The aim is to find the share of Ag replaced by Cu at which CoAg (WC type) has a lattice parameter c of 4.11 Å, to within 0.01 Å. Each run uses LDA in VASP. The accessible settings are limited to 0, 25, 50, 75 and 100 %.

Starting at 25 %, the calculation returns 4.31 Å.

A second point is needed, as the first is too high and says nothing about the trend. At 0 % the value is 4.39 Å.

The last step went the wrong way. The next run is therefore at 50 %, on the other side, and gives 4.25 Å.

The last two runs, joined by a straight line, meet the target near 100 %. Of the available settings, 100 % is closest. It gives 4.11 Å.

This meets the tolerance. The search is complete.